The task is to find which of 12 carbon vacancies in crystals that contain nitrogen has a defect formation energy of 2.527 eV, within 0.070 eV. For this, the defect formation energy of one candidate after another is calculated with PET-OMat-S, using UPET. From earlier calculations, the maximum shift of a host atom is already available for every candidate. These values are shown below.

```
candidate,crystal structure,defect,max. shift of a host atom (Å)
Zr3CN,R3c,"C vacancy, cell of 29 atoms",0.11
Zr3CN2,P-3m1,"C vacancy, cell of 23 atoms",0.07
Zr3HfC3N,R3m,"C vacancy (site 2 of 3), cell of 31 atoms",0.07
Ta2CN,P3m1,"C vacancy, cell of 35 atoms",0.37
Zr2CN,P4/mmm,"C vacancy, cell of 31 atoms",0.09
ZrHfCN,R3m,"C vacancy, cell of 27 atoms",0.10
Hf2Ti2CN3,R3m,"C vacancy, cell of 31 atoms",0.11
Ti2CN,P4/mmm,"C vacancy, cell of 31 atoms",0.09
V3CN2,P-3m1,"C vacancy, cell of 23 atoms",0.10
TaNbCN,Pmm2,"C vacancy, cell of 31 atoms",0.03
Hf2Ti2C3N,R3m,"C vacancy (site 3 of 3), cell of 31 atoms",0.09
Ta3CN2,R32,"C vacancy, cell of 23 atoms",0.02
```

For carbon vacancies in crystals that contain nitrogen, the maximum shift of a host atom and the defect formation energy have mostly moved in opposite directions in earlier results: a larger maximum shift of a host atom went with a lower defect formation energy. The next candidate is chosen on this basis.

The first candidate is the C vacancy in Zr3CN, for which a defect formation energy of 1.545 eV is obtained. A smaller maximum shift of a host atom should bring the value up, so the C vacancy in Ta3CN2 is chosen, with 0.02 Å. Its result is 2.536 eV. The target, 2.527 eV, is met within the tolerance, so the search ends with this crystal after two runs.